A target shear modulus among crystals of space group C2 that contain oxygen

We searched 12 crystals of space group C2 that contain oxygen for a shear modulus of 45 GPa within 2 GPa, calculating one candidate at a time with PBEsol in VASP.

The volume per atom of each candidate is known from earlier calculations and listed below.

```
candidate	volume per atom (Å³)
Si2GeSnO8	15.35
Ga3As2PO12	13.56
Ti2GeO6	17.10
Al2BBiO6	11.98
GeC3O8	8.88
TiSi2GeO8	16.53
Na3LiAl4O8	12.15
SiGeS2O2	18.68
LiCu4BiO4	13.21
Li4ZrTiO6	9.24
SiGe2SnO8	15.29
BPS2O2	14.92
```

Following earlier results for crystals of space group C2 that contain oxygen, in which a larger volume per atom mostly came with a lower shear modulus, the choice is made accordingly. For Na3LiAl4O8, the first candidate, the result is 40 GPa. Since the value is too low, we pick Al2BBiO6 with its smaller volume per atom (11.98 Å³) and obtain 44 GPa. This lies close enough to the target of 45 GPa, which makes this crystal the answer.